**Looking through crystals that contain aluminium for a target density**

We look for a crystal among 10 crystals that contain aluminium whose density is 4.28 g/cm³, within 0.10 g/cm³. The density is calculated with r2SCAN, using GPAW, for one candidate after the other. Before the search begins, the mean atomic mass is known for every candidate. The table lists these values.

| candidate | structure | mean atomic mass (u) |
|---|---|---|
| AlGa2Sb2As | P3m1 | 81 |
| Al6As3PN2 | P31m | 37 |
| Al2TeS | Fmmm | 53 |
| NbAl | P4/mmm | 60 |
| KAl2Ga | F-43m | 41 |
| AlGa2In2SbAs4 | Cm | 82 |
| Al3InAs4 | P-43m | 62 |
| Al2NiW | Heusler | 74 |
| ZrAl3 | I4/mmm | 43 |
| Al3In2SbAs4 | Cm | 73 |

We can narrow the search with a trend seen in earlier results for crystals that contain aluminium: those with a higher mean atomic mass mostly also have a higher density. First, we calculate AlGa2In2SbAs4. The result is 5.20 g/cm³. That is too high. Moving to a lower mean atomic mass, we take Al3In2SbAs4, whose mean atomic mass is 73 u. Its result is 4.67 g/cm³. Drawing a straight line through the previous two points, the target should be near a mean atomic mass of 66 u. The nearest remaining candidate is Al3InAs4, at 62 u, which gives 4.26 g/cm³. With a result this close to 4.28 g/cm³, this crystal is the answer, found after three runs.